Using the unnamed code and r2SCAN, the elastic constant C44 of 11 crystals of space group P3m1 that contain carbon is calculated candidate by candidate until one reaches 150.38 GPa within 5.00 GPa. Earlier calculations give the following values of formation energy for the candidates.

| candidate | formation energy (eV/atom) |
|---|---|
| Nb2WCN2 | −0.89 |
| Si7GeC8 | −0.26 |
| TaVC | −0.61 |
| HfTa3Al2C2 | −0.67 |
| Ti3Al2WC2 | −0.69 |
| Si5SnC6 | −0.07 |
| Hf2NbCN2 | −1.49 |
| Ta2WCN2 | −0.90 |
| V2WCN2 | −0.87 |
| ZrHf2C2N | −1.45 |
| ZrAl2W3C2 | −0.21 |

To guide the choice, we use a trend from earlier results for crystals of space group P3m1 that contain carbon: those with a higher formation energy mostly have a lower elastic constant C44.

The first candidate is Hf2NbCN2, whose elastic constant C44 comes out as 205.28 GPa.

Too high, then. Next is Ta2WCN2, whose formation energy of −0.90 eV/atom is higher, and it yields 259.39 GPa.

The value for Ta2WCN2 went the wrong way, which shows that formation energy alone does not decide the outcome. We go on. To bring the value down, Si5SnC6 is calculated (formation energy −0.07 eV/atom, higher): 142.44 GPa.

The last two results, joined by a straight line, point to a formation energy of about −0.13 eV/atom. Nearest among those left is ZrAl2W3C2 (−0.21 eV/atom), which yields 152.71 GPa.

That result matches the target of 150.38 GPa, and the search stops after four runs.